This search aims to find the thickness of a film with (001) faces at which TiO2 (I4_1/amd) attains a band gap of 1.635 eV, to within 0.020 eV, using PBEsol+U calculations in SIESTA. Before these calculations, the structures had been relaxed with PBEsol. Because the runs could be performed only at 4.8, 7.2, 9.6 and 11.9 Å, the search for the wanted value is restricted to these settings.

We begin at 7.2 Å, which yields 1.804 eV.
Since the value is too high and one point gives no direction, we try 9.6 Å next, which yields 1.706 eV.
The direction was right, the distance not yet sufficient, so the next run at 11.9 Å gives 1.648 eV.
This lies within the tolerance, so the search ends here.

Each run described in this section appears in the table below, arranged in the order in which it was made.

| thickness (Å) | band gap (eV) |
|---|---|
| 7.2 | 1.804 |
| 9.6 | 1.706 |
| 11.9 | 1.648 |